## Mean nearest-neighbour distance of LaIrSi3 (I4mm) as a function of biaxial strain in the (110) plane: locating a target value

The aim is to find the biaxial strain in the (110) plane at which the mean nearest-neighbour distance of LaIrSi3 (I4mm) reaches 2.498 Å, to within 0.001 Å. This is answered with PBEsol calculations in the unnamed code. Only the settings -2.25, -1.5, -0.75 and 0 % are available for these runs.

Run one is made at 0 % and gives 2.524 Å. The value so far is too high. Since stretching a crystal usually moves its atoms apart, the next setting lies on the side this indicates, and -1.5 % gives 2.506 Å. A straight line through the last two runs reaches the target at about -2.17 %. The nearest available setting is -2.25 %, which gives 2.498 Å. This is within tolerance of the target, so the search ends here.